### Finding the pressure at which TiAl (P4/mmm) reaches a given mean nearest-neighbour distance

In this exercise, the pressure is varied until the mean nearest-neighbour distance of TiAl (P4/mmm) equals 2.78 Å within 0.01 Å. The values are calculated with MACE-MPA-0 using MACE. The admissible settings for a run are 0, 5, 10, 15 and 20 GPa. No other values can be treated.

The first run, at 0 GPa, gives 2.81 Å. We know from physics that pressure usually brings the atoms closer together. With the present value too high, the appropriate next setting is 10 GPa, and the calculation there gives 2.75 Å.

From a linear estimate based on the last two runs, the target should be reached at about 5.0 GPa. The run at 5 GPa, the nearest possible setting, gives 2.78 Å. This agrees with the target within the tolerance, and the search concludes.